Which biaxial strain in the (10-10) plane gives Al3Sb2As (P3m1) a minimum direct gap of 0.36 eV? The tolerance is 0.01 eV. Runs with PBE in GPAW settle this. The structures used here come from an earlier relaxation with PBEsol. Runs are available only at the following settings: -3, -2, -1 and 0 %.

At -1 % the result is 0.41 eV. The result is too high. A second point is needed to find the direction. At 0 % the value is 0.45 eV. A straight line through the two latest points reaches the target at roughly -2.2 %. The setting -2 % comes closest. The run there gives 0.36 eV. The result matches the target of 0.36 eV within the tolerance. The search stops after three runs.

The runs are summarized below. The rows follow the sequence of calculations.

```
strain (%)  minimum direct gap (eV)
-1                             0.41
0                              0.45
-2                             0.36
```